# How the thickness of a film with (001) faces can be chosen to give LiAlO2 (P4_12_12) a required mean nearest-neighbour distance

Here the aim is to adjust the thickness of a film with (001) faces until the mean nearest-neighbour distance of LiAlO2 (P4_12_12) comes within 0.001 Å of 1.727 Å. Each run is a calculation with rigid-ion Morse in LAMMPS. In the present case, a calculation can be run at 4.7, 6.3, 7.8 and 9.4 Å only.

We begin at 7.8 Å and obtain 1.740 Å.

This is too high. Since a single run does not tell us in which direction to go, we make a second run at 9.4 Å, which gives 1.745 Å.

We moved in the wrong direction, so the next setting is 6.3 Å, on the other side. There we find 1.728 Å.

This lies within the tolerance, and we stop the search at this point.